The aim is to find the biaxial strain in the (001) plane at which the density of Hf2N2O (C2/m) reaches 11.07 g/cm³, within 0.03 g/cm³. Calculations with PET-OMat-S+D3(BJ) in UPET 0.3.1 are used to answer this. Calculations are available only at the settings -2, -1, 0, +1 and +2 %.

A first calculation at 0 % gives a value of 11.35 g/cm³. The value so far is too high. Since stretching a crystal usually lowers its density, the next run used +1 %, which gave 11.21 g/cm³. A straight line fitted to the previous two runs crosses the target at about +2.0 %. The next calculation uses the closest available setting, +2 %, and yields 11.06 g/cm³. Since this value is within the tolerance of the target value, no further runs are needed.